We seek, among 11 crystals of space group R-3, a crystal whose mean nearest-neighbour distance is 2.01 Å, to within 0.02 Å. Candidates are calculated one after another with AM05 in SIESTA.

For each candidate, the mean atomic mass is known in advance, as listed below.

| candidate | mean atomic mass (u) |
|---|---|
| AlCoO3 | 26.8 |
| BaSnO3 | 60.8 |
| ZnSnO3 | 46.4 |
| Y2CdSiO6 | 41.4 |
| Li2TaSbO6 | 41.3 |
| Ge | 72.6 |
| La2O3 | 65.2 |
| Li2NbBiSe6 | 79.0 |
| CdTiO3 | 41.7 |
| Sc2AlBiO6 | 42.2 |
| Sc2GaInO6 | 37.0 |

Among crystals of space group R-3, a higher mean atomic mass has mostly gone with a larger mean nearest-neighbour distance in earlier results. The search uses this to choose among the candidates. The first candidate is La2O3. Its mean nearest-neighbour distance comes out as 2.38 Å. Too high a result points to a crystal with a lower mean atomic mass. The choice is Li2TaSbO6, with 41.3 u. It yields 1.98 Å. A straight line through the last two results puts the target at a mean atomic mass of about 43.1 u. Among the remaining candidates, Sc2AlBiO6 comes nearest with 42.2 u, and it gives 2.01 Å. The tolerance is satisfied. The search ends with this crystal.